## Finding the biaxial strain in the (010) plane that gives Pd3Pt2IrGe3 (Pm) a target mean nearest-neighbour distance

We want to find the biaxial strain in the (010) plane at which Pd3Pt2IrGe3 (Pm) has a mean nearest-neighbour distance of 2.5066 Å, give or take 0.0040 Å. The runs use PET-OMat-S in UPET. The settings available for a run are -3, -1.5, 0, +1.5 and +3 %, and nothing in between.

Our first setting is 0 %, which gives 2.5159 Å.

We know that stretching a crystal usually moves its atoms apart. With the current value too high, the workflow steps to −1.5 % and obtains 2.4959 Å. The search ends without a match. The target 2.5066 Å lies between the results for −1.5 % and 0 %, which are neighbouring settings, but neither result is within the tolerance. The closest is 0 %, with 2.5159 Å. A straight line between the two results reaches the target at about −0.7 %.